### Finding the biaxial strain in the (010) plane that gives TiWO4 (Cmmm) the wanted density

The task is to find out at which biaxial strain in the (010) plane the density of TiWO4 (Cmmm) equals 7.47 g/cm³, within 0.02 g/cm³, using calculations with PBEsol in VASP. One practical point before we go on: calculations can be done only at 0, +1, +2 and +3 %.

Our first run is at 0 %. It gives 7.60 g/cm³. The current result is too high. We can use what we know, namely that stretching a crystal usually lowers its density, to pick +2 % as the next setting. It gives 7.37 g/cm³.

If we draw a straight line through the last two results, it hits the target at about +1.1 %. We run the nearest available setting, +1 %, and get 7.48 g/cm³. This falls within the tolerance, so the search is finished.